### Tuning the minimum direct gap of SiGe (zinc blende) by strain along [001] under uniaxial stress

This protocol describes a search for the strain along [001] under uniaxial stress at which the minimum direct gap of SiGe (zinc blende) equals 2.908 eV within 0.020 eV. All runs use MGGAC in VASP. Structural relaxation was done beforehand, with HSE06. The runs can only be carried out at the following settings: -3.6, -2.4, -1.2 and 0 %.

We begin with 0 %, which yields 3.211 eV. Because the opening run was made at an extreme setting and already gave a value that is too high, the search can only move in one direction. We continue with -2.4 %, which yields 3.029 eV.

Drawing a straight line through the last two results, we expect the target near -4.0 %. The closest setting we can use is -3.6 %. It gives 2.901 eV. That is close enough to the target, and no further run is needed.